### Finding the biaxial strain in the (100) plane that gives HfVSe4 (P2/m) a chosen strain normal to the plane

We want to find the biaxial strain in the (100) plane at which HfVSe4 (P2/m) has a strain normal to the plane of 0.93 %, to within 0.09 %. The calculations are done with PBE+D3(BJ) in VASP 6.6.1. In this protocol, the allowed settings are fixed to -1.5, -0.75, +0.75 and +1.5 %. Intermediate settings cannot be run.

The starting point is +1.5 %, with a result of -0.87 %.

Known from physics: a crystal that is stretched in a plane usually gets thinner across it. With the current value too low, the search moves to +0.75 % and obtains -0.44 %.

Drawing a straight line through the last two results, we expect the target near -1.64 %. The closest setting we can use is -1.5 %. It gives 0.95 %.

The result is within the tolerance, which completes the search. In total we made three runs.